The mean nearest-neighbour distance of MoSeS (single layer) is to be brought to 2.437 Å, within 0.001 Å, by a suitable choice of biaxial strain in its plane. The calculations use PBEsol in GPAW. The choice is limited to -2, -1, 0, +1 and +2 %, since these are the only settings at which runs can be made.

The result of the first run, at 0 %, is 2.430 Å.

It is known that stretching a crystal usually moves its atoms apart. As the value obtained so far is too low, the search moves to +1 %, and the result there is 2.436 Å.

This meets the target of 2.437 Å within the tolerance, and no further runs are needed.